**Searching crystals of space group C2/m that contain sulfur for a target bulk modulus**

Among 12 crystals of space group C2/m that contain sulfur, one with a bulk modulus of 53 GPa is sought, within 1 GPa. The candidates are calculated one by one with PET-OMat-S in UPET 0.3.1. Earlier calculations give the volume per atom for every candidate. They are listed here.

```
candidate	volume per atom (Å³)
CdPbS2	23.99
MnGeS2	18.63
RbKLu2S4	25.80
Sr3Ru2S7	21.93
MnSnS2	20.91
MnPbS2	21.86
Na2LiBi3S6	23.59
ZrPt2SnS8	22.28
Ca4NbSbS8	24.76
NaY2ScS4	20.55
Pb3Se2S	29.02
Mg3Te2S	23.69
```

Among crystals of space group C2/m that contain sulfur, a larger volume per atom usually goes with a lower bulk modulus. The search uses this to pick the next candidate.

The first candidate is RbKLu2S4. Its bulk modulus comes out as 45 GPa.

This is too low. So a crystal with a smaller volume per atom is next: Mg3Te2S, with 23.69 Å³. It gives 53 GPa.

This crystal reaches 53 GPa within the tolerance. The search stops here.